The aim of this series of runs is to find the biaxial strain in the (100) plane at which the strain normal to the plane of NaFeO2 (C2/m) reaches 0.38 %, within 0.07 %. Each run is a PBE calculation in GPAW. Because runs are possible only at -1, -0.5, +0.5 and +1 %, any setting outside this list lies beyond what the data set can address.

Starting at +1 %, the value obtained is -0.70 %.

The result up to here was too low. Given that a crystal that is stretched in a plane usually gets thinner across it, the appropriate next setting was +0.5 %, and it gave -0.35 %.

A straight line through the last two runs reaches the target at about -0.54 %. The nearest available setting is -0.5 %, and the run there gives 0.34 %.

That result lies close enough to the target of 0.38 %, and no further runs were needed.